### Biaxial strain in the (0001) plane as a control on the strain normal to the plane of ScGaIn2N4 (P3m1)

This section traces a search for the biaxial strain in the (0001) plane at which the strain normal to the plane of ScGaIn2N4 (P3m1) equals 1.3 %, within 0.2 %, based on CHGNet 0.3.0 calculations performed in the chgnet package. Calculations are available only at the following settings: -2.4, -1.2, +1.2 and +2.4 %.

A first calculation at +1.2 % gives a value of -1.4 %.

The current value is too low, and the physics offers a clear guide here: a crystal that is stretched in a plane usually gets thinner across it. Following this, the search turns to -2.4 %, where the value is 2.3 %.

From a linear estimate based on the last two runs, the target should lie near -1.4 %. A run at the nearest available setting, -1.2 %, gives 1.2 %.

That result is close enough to the target, so no further runs are needed. In total the search took three runs.